The aim is to find the biaxial strain in the (0001) plane at which ZnTe (P6_3mc) attains a volume per atom of 27.985 Å³ (tolerance 0.080 Å³). Calculations with LDA in SIESTA are used to answer this. Only the settings -2, -1, 0, +1 and +2 % are accessible to the calculations.

A first calculation is made at +2 %, with the result 28.719 Å³. At this stage the result is too high. It is known that stretching a crystal usually gives it more volume. The search therefore moves to +1 %, where the value is 28.332 Å³.

On a linear estimate from the last two runs, about +0.1 % is required. The run at 0 %, closest to this, gives 27.954 Å³. With this result inside the tolerance, the search stops.